To find out at which pressure the volume per atom of MgSnO2 (P4mm) equals 13.633 Å³ to within 0.100 Å³, a series of LDA calculations was run in SIESTA 5.4.2. Only the settings 0, 2, 4 and 8 GPa were available for the runs.

Starting at 0 GPa, the calculation returns 16.426 Å³.

Physics gives a clear hint here: pressure lowers the volume per atom. With the value too high, the next setting to try was 2 GPa, and it produced 15.334 Å³.

A straight line through the last two runs reaches the target at about 5.1 GPa, so the next run was made at the nearest available setting, 4 GPa, which gives 14.642 Å³.

According to a straight line through the last two points, the target lies at about 6.9 GPa. The nearest setting that can be used is 8 GPa, which gives 13.658 Å³.

Finally, 8 GPa gives 13.658 Å³, meeting the target of 13.633 Å³ after four runs.